**Tuning the volume per atom of LiAgSi2B2 (P-3m1) by pressure**

The question for LiAgSi2B2 (P-3m1) is which pressure puts its volume per atom at 12.82 Å³, allowing 0.04 Å³ either way. We find out with WC calculations in GPAW 26.7.0. Only the settings 0, 1.5, 3, 4.5 and 6 GPa were available for the calculations.

We start at 0 GPa, which gives 13.31 Å³. The value so far is too high. Since pressure lowers the volume per atom, the next setting should lie on the side that corrects this, so we try 3 GPa, which gives 12.83 Å³. Since the result now agrees with the target within the tolerance, no further runs are needed.